For CrSbS3 (single layer), we look for the biaxial strain in its plane at which the film height comes to 6.386 Å within 0.020 Å. All runs use WC and are done in SIESTA 5.4.2. Runs can be done at -2.4, -1.2, 0, +1.2 and +2.4 %, but not at any setting in between or beyond.

We start at 0 % and get 6.276 Å. We are below the target, and with only one run we cannot say which way to go. Trying -2.4 % gives 6.469 Å. From a straight line through the two latest results, the target should be reached at about -1.4 %. Running at -1.2 %, the nearest option, gives 6.376 Å. This lies within the tolerance, and we stop here after three runs.